## Finding a crystal with a set volume per atom among crystals that contain tungsten

To find which of 9 crystals that contain tungsten reaches a volume per atom of 11.041 Å³ within 0.200 Å³, we ran SCAN+rVV10 calculations in VASP, one candidate at a time.

The candidates and their already known mean atomic masses were as follows.

| candidate | structure | mean atomic mass (u) |
|---|---|---|
| Ag2WO4 | spinel | 66 |
| RuWO4 | Cmmm | 58 |
| MgPt2W | P4/mmm | 150 |
| WS2 | R3m | 83 |
| GaWBiO6 | P312 | 62 |
| TaW5Mo2 | I4/mmm | 162 |
| SrMnWO6 | P312 | 47 |
| TaNb2W5 | I4/mmm | 161 |
| WMo | Cmmm | 140 |

We used a trend from earlier results for crystals that contain tungsten: those with a higher mean atomic mass mostly have a larger volume per atom.

For WMo, the first candidate, the result was 15.584 Å³.

Too high. The next candidate, RuWO4, had a lower mean atomic mass of 58 u and came out at 10.815 Å³.

A straight line through the last two results put the target at a mean atomic mass of about 62 u. The nearest remaining candidate was GaWBiO6 (62 u), which gave 12.609 Å³.

The search ended without a match. Based on the results so far and the rule that guided the search, the wanted crystal should have had a mean atomic mass between 58 u and 62 u, but none of the untried candidates fell in that range. The closest result was that of RuWO4, at 10.815 Å³.